### Ti2PN (P4/mmm): the pressure needed for a wanted density

I search for the pressure that brings the density of Ti2PN (P4/mmm) to 4.83 g/cm³ ± 0.01 g/cm³, calculating with PBE in VASP. Available settings: 0, 3, 6, 9 and 12 GPa. Calculations at other settings are not possible.

Starting at 0 GPa, I get 4.60 g/cm³.

So far the result is too low. Because pressure raises the density, the next run used 6 GPa. It gives 4.75 g/cm³.

A linear estimate from the two latest runs gives about 9.2 GPa. The closest setting I can use is 9 GPa. It gives 4.82 g/cm³.

This meets the target within the tolerance, which ends the search after three runs.